We want a crystal among 13 crystals that contain zinc whose band gap is 6.357 eV to within 0.200 eV. Each candidate is calculated separately with GLLB-SC in GPAW 26.7.0. The geometries come from a prior relaxation with PBEsol.

The following table gives the mean atomic mass, already known, for each candidate.

```
candidate     structure  mean atomic mass (u)
ZnP2           P4_12_12                  42.4
Mg5ZnO6            C2/m                  23.6
Mg3ZnS4           P-43m                  33.3
Ba2ZnN2          I4/mmm                  73.6
ZnPb2Se3           P3m1                 119.4
ZnGa2S4             I-4                  47.6
MgZnS2               Cm                  38.5
Zn2Cd2SeS3         Fmm2                  66.3
ZnCd5S6              R3                  68.3
ZnCdSnO4           Imma                  51.5
ZnHgS2           Pmn2_1                  82.5
Zn5Te4Se            I-4                  91.6
ZnO         zinc blende                  40.7
```

Among crystals that contain zinc, a higher mean atomic mass has mostly gone with a smaller band gap in earlier results, and the search uses this.

For ZnPb2Se3, the first candidate, the calculated band gap is 1.438 eV. Since the value falls short of the target, we pick MgZnS2, with a lower mean atomic mass of 38.5 u. Its result is 4.940 eV. This is too low, so the next candidate has a lower mean atomic mass: Mg5ZnO6, at 23.6 u. It gives 6.353 eV. That matches the target of 6.357 eV, and the search among the crystals stops here.